The target was a formation energy of −0.710 eV/atom, within 0.030 eV/atom, among 15 crystals of space group Pm. Each candidate was calculated separately with LDA in SIESTA.

The following table gives the mean nearest-neighbour distance of the candidates, as found in earlier calculations.

```
candidate    mean nearest-neighbour distance (Å)
Ag3Pd3Sn2                                 2.7506
TiPt7Si5Ge3                               2.4516
TaPtSeS3                                  2.4135
NbMo3Se4S4                                2.4407
NiPt2IrSi4                                2.3562
CoPd3Si3Ge                                2.3565
CoNi2Cu3Sn2                               2.5290
NbMoTe2Se2                                2.6213
Al2Ga2Sb3P                                2.5012
Co3IrSi4                                  2.2672
MgZn2GaInO6                               1.9501
Sb2TeSeS                                  2.8520
Mo4TeSe4S3                                2.4613
CuGeSeS                                   2.3809
Hf2TiNiSi4                                2.4226
```

Earlier results for crystals of space group Pm had shown that those with a larger mean nearest-neighbour distance mostly had a higher formation energy. This guided the choice of candidates.

MgZn2GaInO6 was calculated first and gave −2.164 eV/atom.

A result that low called for a larger mean nearest-neighbour distance. The next candidate, CoNi2Cu3Sn2, with a mean nearest-neighbour distance of 2.5290 Å, gave −0.004 eV/atom.

A straight line through the last two results put the target at a mean nearest-neighbour distance of about 2.3398 Å. Of the remaining candidates, NiPt2IrSi4 (2.3562 Å) came nearest and gave −0.725 eV/atom.

This crystal was the one sought, and no further candidates were examined.